Runs with PBEsol in SIESTA are used to determine the biaxial strain in the (010) plane at which TiTaRe2 (Pmmm) has a Fermi velocity of 6.10 ×10⁵ m/s, within 0.01 ×10⁵ m/s. The settings open to calculation are limited to -1, 0, +1 and +2 %.

The initial calculation, at 0 %, returns 6.16 ×10⁵ m/s.

As the result is too high and the direction is not yet known, a further run is made at -1 %. This gives 6.20 ×10⁵ m/s.

The change was in the wrong direction. At +1 %, on the opposite side, the result is 6.12 ×10⁵ m/s.

This moved towards the target but fell short. A run further on, at +2 %, gives 6.10 ×10⁵ m/s.

The target is met at +2 %, where the value is 6.10 ×10⁵ m/s. The search took four runs.